### On the dependence of the minimum direct gap of K3I2Cl (P-3m1) on biaxial strain in the (11-20) plane

The question taken up next concerns K3I2Cl (P-3m1): which biaxial strain in the (11-20) plane gives it a minimum direct gap of 3.65 eV, to within 0.01 eV? It is settled by calculations with WC in ABINIT 10.8.3. Before these calculations, all structures were relaxed with r2SCAN. Calculations are available at -2.4, -1.2, 0, +1.2 and +2.4 % and at no other settings.

At +1.2 %, the starting point, the result is 3.72 eV.

Too high as it stands, the result leaves open which direction to take, so a second calculation follows at +2.4 %. It yields 3.65 eV. The target of 3.65 eV is thereby met within the tolerance, after two runs in all.